Which of these 11 crystals of space group Pmn2_1 reaches a density of 8.03 g/cm³, to within 0.20 g/cm³? Candidates were calculated one by one, MACE-MPA-0 in MACE.

The table lists the candidates and their mean atomic mass, which is known in advance.

| candidate | mean atomic mass (u) |
|---|---|
| NiPdGe2 | 77.6 |
| TaSO | 76.3 |
| VCo2MoSi2 | 53.5 |
| Ru4SiGe | 84.2 |
| GaPd2Sb | 101.1 |
| CrHO2 | 21.3 |
| Li3SbO4 | 25.8 |
| NiPtSiGe | 88.6 |
| NiPdSi2 | 55.3 |
| CoPdGe2 | 77.7 |
| NiPdSn2 | 100.6 |

Earlier results for crystals of space group Pmn2_1 show that those with a higher mean atomic mass mostly have a higher density. That guides the choice here.

I started with NiPdGe2. Result: 8.50 g/cm³.

That is above target. Next is TaSO, with a lower mean atomic mass of 76.3 u. Result: 8.08 g/cm³.

This crystal meets the target within the tolerance. Total: two runs.